Search among crystals that contain nitrogen for a crystal with a prescribed band gap

The aim was to identify, among 14 crystals that contain nitrogen, a crystal whose band gap is 1.7 eV to within 0.1 eV, with each candidate calculated in turn by LAK in VASP. Structural relaxation preceded these calculations and was done with PBE.

The mean atomic mass of each candidate, which was already known, is listed in the following table.

```
candidate   structure  mean atomic mass (u)
Hf2CN            R-3m                    96
La4N2O3         P-6m2                    70
Al3B5N8            C2                    15
LuAlN2       I4_1/amd                    57
HfW2CN2        I4/mmm                    98
YIn3N4          Pm-3m                    61
InAlN2         Pmn2_1                    42
TiTaNb2N4         R3m                    59
HfTi2Ta2N5        R3m                    71
Al2GaAsN2        P2_1                    38
Sc3GaN4         P-6m2                    33
MgTa2PbN4       I-4m2                    81
Si5GeP4N4          Pm                    28
AlGa5P2N4          Cm                    41
```

Among crystals that contain nitrogen, a higher mean atomic mass has mostly gone with a smaller band gap in earlier results, and the choice of candidates is guided by this.

The first candidate is Sc3GaN4, with a calculated band gap of 1.9 eV. The value lies above the target, and the next candidate, Al2GaAsN2, has a higher mean atomic mass of 38 u. It yields 2.9 eV. The result for Al2GaAsN2 runs counter to the rule of thumb and lies further from the target, so the mean atomic mass does not settle the matter by itself. Being too high, this led us to a candidate with a higher mean atomic mass, namely TiTaNb2N4 (59 u), for which the calculation gives 0.0 eV. On a linear estimate, the target should be met at a mean atomic mass near 47 u. InAlN2, with a mean atomic mass of 42 u, is the nearest of the remaining crystals and gives 1.7 eV. This crystal is therefore the one that was looked for, and the search ends after four runs.